The aim was to find the biaxial strain in the (0001) plane that brings the transverse speed of sound of GaAlN2 (P3m1) to 4.888 km/s, within a tolerance of 0.001 km/s, on the basis of PBEsol calculations carried out in Quantum ESPRESSO. Runs can be carried out only at -2.4, -1.2, 0, +1.2 and +2.4 %, with no intermediate settings.

We began at 0 %, which yields 4.868 km/s. The result lies below the target. Because the direction of change is not yet known, a second run at +1.2 % was performed, which gives 4.885 km/s. The value approaches the target but does not yet reach it. Going further, to +2.4 %, gives 4.888 km/s. The result lies close enough to 4.888 km/s to fall within the tolerance, and no further runs are needed.